# Finding a crystal with a set Debye temperature among crystals of space group P4/mmm that contain nitrogen

Among 12 crystals of space group P4/mmm that contain nitrogen, we looked for a Debye temperature of 651.7 K to within 20.0 K, calculating one candidate at a time with r2SCAN in VASP 6.6.1.

We used the known mean atomic mass of the candidates, listed here.

```
candidate  mean atomic mass (u)
ZrSiCN                    36.33
ZrMoCN                    53.30
TiAlN2                    25.72
BaTaNO2                   72.86
HfTiN2                    63.59
Sc5InN6                   35.30
La2PN                     80.70
TaPbNO2                   86.83
Zr2CN                     52.12
ZrTaCN                    74.55
ZrNbCN                    52.54
Sc3AlN4                   27.23
```

Among crystals of space group P4/mmm that contain nitrogen, a higher mean atomic mass had mostly gone with a lower Debye temperature in earlier results, and we chose candidates accordingly. For ZrNbCN, the first candidate, the result was 718.2 K. Since the result was too high, we chose HfTiN2, with a higher mean atomic mass (63.59 u). Its result was 646.0 K. That matched the target of 651.7 K, and no further crystals were checked.